The aim was to find the share of Se replaced by S at which the lattice parameter a of ThSeO (P4/nmm) reached 4.004 Å, within 0.003 Å. This was answered with r2SCAN calculations in the unnamed plane-wave code. Runs were possible only at the following settings: 0, 25, 50, 75 and 100 %.

The search began at 0 %, which gave 4.039 Å. After the first run at an extreme setting gave a value that was too high, the search was limited to settings on one side. The result for 25 % was 4.022 Å.

From the last two runs, a linear estimate pointed to about 51 %. At 50 %, the nearest setting available, the result was 4.005 Å. With this the target was reached within the tolerance. The search took three runs in total.